# Pressure as a control parameter for the lattice parameter c of WMoTe2Se2 (P3m1)

For WMoTe2Se2 (P3m1), the pressure required to bring the lattice parameter c to 12.9668 Å, within 0.0300 Å, was established by a series of LDA calculations with GPAW. No runs are possible at settings other than 0, 1.5, 3 and 4.5 GPa.

A first run at 0 GPa gave 13.2068 Å.

The value obtained so far was too high. Since pressure usually shortens the lattice parameters, the search moved to 1.5 GPa, which gave 12.9672 Å.

The target of 12.9668 Å is thus met within the tolerance, and the search was concluded after two runs.